Finding among crystals of four elements a crystal with a target minimum direct gap

Using DD-r2SCANH in VASP 6.6.1, we calculated the minimum direct gap of one candidate at a time, looking among 10 crystals of four elements for a value of 4.025 eV within 0.300 eV. The calculations started from structures that had been relaxed with r2SCAN.

The known mean atomic mass of each candidate is given below.

\begin{tabular}{lrr}
\hline
candidate & structure & mean atomic mass (u) \\
\hline
RbAlC2O6 & R-3 & 23.25 \\
AlGa2Ag3O6 & C2/m & 48.84 \\
K2TaNbO6 & Cm & 44.80 \\
AlIn4As2P3 & R3m & 72.90 \\
HfSi3Ge2N8 & Cc & 37.15 \\
Zn2BeSeS2 & I-4m2 & 47.14 \\
Si3Ge2SnN8 & Cc & 32.88 \\
AlGaInAs3 & Imm2 & 72.72 \\
LaAl2BiO6 & P4/mmm & 49.78 \\
LiAlC2O6 & R-3 & 15.39 \\
\hline
\end{tabular}

For crystals of four elements, earlier results indicated that a higher mean atomic mass mostly went with a smaller minimum direct gap. We used this to choose among the candidates.

1. The first candidate was HfSi3Ge2N8, whose minimum direct gap came out as 5.290 eV.
2. Being too high, the result led to the choice of K2TaNbO6, a crystal with a higher mean atomic mass of 44.80 u, which yielded 4.436 eV.
3. Treating the last two results as lying on a straight line suggested a mean atomic mass of about 48.48 u, so AlGa2Ag3O6, with 48.84 u, was calculated next, yielding 2.976 eV.
4. According to a straight line through the two latest points, the target corresponded to a mean atomic mass near 45.94 u. We chose Zn2BeSeS2, whose mean atomic mass of 47.14 u came closest, and obtained 4.007 eV.

With the value inside the tolerance around the target of 4.025 eV, this crystal was the answer, found after four runs.